How the biaxial strain in the (001) plane controls the maximum zone-centre phonon frequency without LO shift of InAlN2 (I-42d)

We seek the biaxial strain in the (001) plane at which InAlN2 (I-42d) has a maximum zone-centre phonon frequency without LO shift of 667.4 cm⁻¹. A deviation of 1.0 cm⁻¹ is accepted. The maximum zone-centre phonon frequency without LO shift is calculated with PBEsol, using VASP 6.6.1. Calculations are available only at the following settings: 0, +1.2, +2.4 and +3.6 %.

The first setting is 0 %. It gives 695.7 cm⁻¹.

The value from the first run is too high. That run used the outermost setting, so nothing lies further in that direction. We therefore turn to +1.2 %, and obtain 686.0 cm⁻¹.

A straight line through the two latest results suggests about +3.5 %. Since +3.6 % is the nearest setting, we run there. It gives 667.1 cm⁻¹.

This lies within the tolerance of the target, so the search ends.